### Setting the density of GaAlN2 (P-4m2) through control of strain along [001] under uniaxial stress

The question addressed here is at which strain along [001] under uniaxial stress the density of GaAlN2 (P-4m2) equals 4.669 g/cm³ to within 0.004 g/cm³. Calculations with PBE in VASP are used to answer it. The available runs are restricted to the settings -3, -1.5, 0, +1.5 and +3 %.

The initial run is made at -1.5 % and gives 4.646 g/cm³.

It is known that stretching a crystal usually lowers its density. With the present value too low, the appropriate next setting is -3 %, and it gives 4.667 g/cm³.

The result agrees with the target of 4.669 g/cm³ within the tolerance, so no further run is needed.